## Electron affinity among sheets that contain selenium

The task is to identify which of 14 sheets that contain selenium has an electron affinity within 0.040 eV of 4.700 eV, calculating the electron affinity with LDA in GPAW with local orbitals for one candidate at a time. The structures had been relaxed with rev-vdW-DF2 before these calculations.

Earlier calculations give the band gap of each candidate, listed below.

| candidate | form | band gap (eV) |
|---|---|---|
| Ge2TeSe | single layer | 0.62 |
| Sn2TeSe | 2 layers | 0.64 |
| Ge4TeSeS2 | single layer | 1.12 |
| GeSnTeSe | 4 layers | 0.58 |
| Sb2Te2Se | 2 layers | 0.22 |
| Ge2SeS | single layer | 1.24 |
| Sc2Ge2Se5 | 2 layers | 0.84 |
| PbSe | single layer | 1.19 |
| Ge4TeSe3 | 2 layers | 0.71 |
| WTeSe | 4 layers | 0.67 |
| WMoTe2Se2 | 2 layers | 0.99 |
| GeSe | 3 layers | 0.87 |
| Pb2TeSe | single layer | 0.86 |
| SnSe | single layer | 0.90 |

For sheets that contain selenium, earlier results indicate that the electron affinity is mostly smaller where the band gap is larger. The choice of candidates follows this trend.

The first candidate is PbSe, with an electron affinity of 3.495 eV. Since the value is below the target, the next candidate has a smaller band gap: GeSnTeSe at 0.58 eV, giving 4.255 eV. The last two results, on a straight line, place the target near a band gap of 0.22 eV. We take Sb2Te2Se, the closest of the rest at 0.22 eV, and obtain 4.688 eV. The search therefore ends: this is the crystal sought.